This section determines the strain along [1-100] under uniaxial stress at which the density of W2Te3Se (P3m1) reaches 9.55 g/cm³, within 0.02 g/cm³, using rev-vdW-DF2 calculations in VASP 6.6.1. Runs can be carried out at -4.5, -3, -1.5 and 0 %, and at no other setting.

Starting at 0 %, the calculation returns 9.50 g/cm³. The value obtained so far is too low. Since stretching a crystal usually lowers its density, the next run uses -1.5 %, which gives 9.59 g/cm³. No setting in the available range achieves the target of 9.55 g/cm³ within the tolerance. The results for -1.5 % and 0 %, which are neighbours, lie on either side of it. The nearer of the two is -1.5 %, at 9.59 g/cm³, and a straight line through both results crosses the target at approximately -0.8 %.